Which of 12 crystals of space group Imm2 has a longitudinal speed of sound of 3.8 km/s, within 0.2 km/s? The longitudinal speed of sound is calculated for one candidate at a time with PET-OMat-S in UPET 0.3.1.

Earlier calculations give the following volumes per atom for the candidates.

| candidate | volume per atom (Å³) |
|---|---|
| GaIn2Sb3 | 34.3 |
| Ga2Se2S | 25.4 |
| Al3AsPN | 17.4 |
| Cd3SeS2 | 27.3 |
| AlIn2As2N | 21.9 |
| TaNbAl2O8 | 10.7 |
| Ga3As2P | 22.8 |
| Al5AsP3N | 18.7 |
| Ti3TaAl8 | 16.0 |
| NbNiPt | 14.7 |
| NbVN2 | 9.9 |
| Ga2InSbP2 | 25.4 |

Candidates are selected according to a trend among crystals of space group Imm2: earlier results show that a larger volume per atom mostly goes with a lower longitudinal speed of sound.

1. Calculation begins with AlIn2As2N, whose longitudinal speed of sound is 4.1 km/s.
2. To lower the result, Ga3As2P, with a larger volume per atom of 22.8 Å³, is calculated next: 5.0 km/s.
3. The value for Ga3As2P runs against the expected trend, and volume per atom alone does not determine the outcome. To lower the result, Cd3SeS2, with a larger volume per atom of 27.3 Å³, is calculated next: 3.9 km/s.

It is thus the crystal sought, found after three runs.